At which biaxial strain in the (001) plane does the in-plane stress of PrYAl4 (F-43m) reach 1.5 GPa, within 0.3 GPa? Calculations with PBE in VASP answer this. Runs can be made at -2, -1, +1 and +2 % only.

A first calculation at -1 % yields -1.7 GPa. The result so far was too low. Since more stretching needs more tensile stress, the next run used +1 %. It gave 1.6 GPa. The value is within the tolerance of the target, so the search stopped. Interpolating between the runs, exactly 1.5 GPa corresponds to about +0.94 %.